Which strain along [010] under uniaxial stress gives Si3Sn2C5 (Cm) a density of 5.056 g/cm³, within 0.007 g/cm³? Runs with MACE-MPA-0 in MACE settle it. The available settings are -2.4, -1.2, 0, +1.2 and +2.4 %, and no others.

At 0 %, the first result is 5.027 g/cm³. The current result is too low. Because stretching a crystal usually lowers its density, the step goes to -2.4 %. It gives 5.095 g/cm³. The linear estimate from the last two runs is about -1.0 %, so the next run is at -1.2 %, the closest available setting: 5.061 g/cm³. The result is close enough to 5.056 g/cm³, and the search ends here.